The question considered here is the biaxial strain in the (0001) plane at which Ba2LaTaO6 (R-3) attains a density of 6.850 g/cm³, with a tolerance of 0.010 g/cm³. Calculations with PET-OMat-S, carried out in UPET 0.3.1, are used to answer it. Calculations are available only at -2, -1, 0, +1 and +2 %.

Initially, a run is made at −1 %. It returns 6.980 g/cm³. The value obtained so far is too high. Since stretching a crystal usually lowers its density, the next setting is 0 %, which gives 6.918 g/cm³. A straight line through the two most recent results suggests the target near +1.1 %. The closest available setting is at +1 %, and there the value is 6.844 g/cm³. The value is thus close enough to the target of 6.850 g/cm³, and the search concludes.